Which biaxial strain in the (0001) plane gives the wanted density for VBiC2 (P6_3mc)

The task is to find the biaxial strain in the (0001) plane at which the density of VBiC2 (P6_3mc) reaches 7.225 g/cm³, within 0.020 g/cm³. Calculations with PBE+D3(BJ) in VASP answer it. Settings are fixed in advance. They are -2.4, -1.2, 0, +1.2 and +2.4 %, and runs are possible at these only.

The first run is at 0 %. It gives 7.118 g/cm³.

So far the result is too low. Since stretching a crystal usually lowers its density, the search moves to -2.4 %. That run gives 7.361 g/cm³.

A straight line through the last two runs reaches the target at about -1.1 %. The nearest available setting is -1.2 %. It gives 7.229 g/cm³.

The result meets the target of 7.225 g/cm³ within the tolerance. The search stops after three runs.